# Screening crystals of space group P4/nmm by Young's modulus

Among 8 crystals of space group P4/nmm, we look for one with a Young's modulus of 80.63 GPa, to within 2.00 GPa. Each candidate is calculated in turn, with LDA in VASP. Here is the volume per atom for each candidate, taken from earlier calculations.

| candidate | volume per atom (Å³) |
|---|---|
| BaClF | 21.925 |
| WO3 | 13.683 |
| KNaTe | 32.201 |
| CaClF | 15.863 |
| ZnSe | 20.873 |
| BaLiTeF | 22.861 |
| SrClF | 18.395 |
| PbClF | 19.004 |

The choice is guided by earlier results for crystals of space group P4/nmm, in which those with a larger volume per atom mostly have a lower Young's modulus.

We begin with BaClF, which gives 59.06 GPa. The value is too low. Going to a smaller volume per atom, the next candidate is ZnSe at 20.873 Å³, giving 48.95 GPa. ZnSe does not follow the rule of thumb, as its result lies further from the target. So the volume per atom alone does not settle it, and we continue. Since the result is below the target, we pick SrClF, with a smaller volume per atom of 18.395 Å³. Result: 79.50 GPa. This crystal meets the target, and we stop after three runs.